**Finding the biaxial strain in the (11-20) plane at which V5CN4 (R-3m) reaches a target mean nearest-neighbour distance**

Problem: for V5CN4 (R-3m), which biaxial strain in the (11-20) plane brings the mean nearest-neighbour distance to 2.0308 Å within 0.0010 Å? Each trial is a PET-OMAD-S calculation in UPET 0.3.1. Runs are possible only at -2, -1, 0, +1 and +2 %.

The first run, at 0 %, gives 2.0244 Å. With the value too low and given that stretching a crystal usually moves its atoms apart, the search moves to +2 %. Result: 2.0312 Å.

The result meets the target 2.0308 Å within the tolerance, so no further run is needed. By interpolating between runs, the value 2.0308 Å itself falls at about +1.88 %.